Which of 10 point defects in crystals that contain germanium has a maximum gap near the Fermi level of 2.0 eV, within 0.2 eV? The candidates were calculated one at a time with r2SCAN in VASP 6.6.1 to answer this. The following table gathers the distance to the site's neighbours of the candidates, taken from earlier calculations.

```
candidate  crystal structure                      defect  mean distance to neighbours (Å)
Si5GeSn2               P-42m  Ga-doped, cell of 32 atoms                           2.4332
Si13Ge3                   Cm  Ga-doped, cell of 32 atoms                           2.4061
ZrGeO4                I4_1/a                      10% Si                           1.6635
Mg2TiGeO6                 R3  Ga-doped, cell of 40 atoms                           1.9982
SiGe2SnO8               C2/m  Ga-doped, cell of 48 atoms                           1.9678
ZrHfGe2O8                I-4                      25% Ga                           1.8594
Si3GeO8                 Cmmm  Bi-doped, cell of 48 atoms                           2.1050
Zr3Ge3N8                  C2  Al-doped, cell of 28 atoms                           1.9520
Si7Ge4Sn                  Cm  In-doped, cell of 36 atoms                           2.5335
SiGe5N8                   Pm                     6.25% O                           1.8910
```

Since earlier results for point defects in crystals that contain germanium mostly pair a larger distance to the site's neighbours with a smaller maximum gap near the Fermi level, candidates were chosen with this in mind. Starting with Ga-doped Mg2TiGeO6, the calculation yields 3.7 eV. The value is too high, which points to a crystal with a larger distance to the site's neighbours, and Ga-doped Si13Ge3, whose distance to the site's neighbours is 2.4061 Å, yields 0.5 eV. To raise the value, the search moves to a smaller distance to the site's neighbours and takes Bi-doped Si3GeO8 (2.1050 Å), which gives 2.0 eV. This is the crystal that was sought, and the search ends here.